## Setting biaxial strain in the (0001) plane so that ZnSe (P6_3mc) has the wanted minimum direct gap

Which biaxial strain in the (0001) plane gives ZnSe (P6_3mc) a minimum direct gap of 2.107 eV, within 0.020 eV? Each run is a GLLB-SC calculation in GPAW. Structures were relaxed beforehand with PBEsol. The available settings are 0, +1.2, +2.4 and +3.6 %, and no runs can be made at other values.

Run 1 at 0 % yields 2.391 eV. First run at an extreme setting: the value is too high. All remaining settings lie on one side of it. Next is +1.2 %, with a result of 2.268 eV. From a linear estimate, the target lies at about +2.8 %. Running the nearest setting, +2.4 %: 2.097 eV. This is within the tolerance, so the search ends.